Calculations with PBEsol in GPAW were used to find the biaxial strain in the (001) plane at which Cu3Sn (Pmmn) has a volume per atom of 13.85 Å³, within 0.01 Å³. Calculations are restricted to the settings -0.8, 0, +0.8 and +1.6 %, and no others can be run.

The first run, at 0 %, gave 13.89 Å³. It is known that stretching a crystal usually gives it more volume. With the current value too high, the search was therefore moved to -0.8 %, where 13.82 Å³ was found. No setting was found that meets the tolerance. The target of 13.85 Å³ lies between the results for the neighbouring settings -0.8 % and 0 %, but neither is close enough. The closest is -0.8 %, with 13.82 Å³. A straight line between the two results reaches the target at about -0.46 %.